Using PET-OMat-S in UPET, we calculate the estimated Vickers hardness of 11 crystals that contain gallium one after the other until one of them comes within 0.1 GPa of 4.9 GPa. The table below gives the mean nearest-neighbour distance for each candidate, taken from earlier calculations.

| candidate | structure | mean nearest-neighbour distance (Å) |
|---|---|---|
| Al3Ga2InP6 | Cm | 2.3930 |
| Ga3InSb4 | P-43m | 2.7254 |
| GaAlSb2 | P2/m | 2.6282 |
| Al2Ga3In4BSb10 | C2 | 2.6469 |
| Al4GaBN6 | P3m1 | 1.8211 |
| Ga2InAs2P | Imm2 | 2.4538 |
| AlGaAsP | I2_12_12_1 | 2.4174 |
| GaIn2SbAs2 | Cm | 2.6024 |
| Al2GaAs2N | P3m1 | 2.2033 |
| Ga3In3SbAsP4 | Pm | 2.4888 |
| Al2Ga3As4P | Cm | 2.4454 |

In crystals that contain gallium, as earlier results show, the estimated Vickers hardness mostly decreases as the mean nearest-neighbour distance becomes larger. This served as our guide in the search.

Our first candidate, GaIn2SbAs2, gives an estimated Vickers hardness of 3.8 GPa.

The result is below the target. We therefore pick Ga3In3SbAsP4, whose mean nearest-neighbour distance is smaller at 2.4888 Å, and obtain 4.9 GPa.

This crystal therefore meets the requirement, which completes the search after two runs.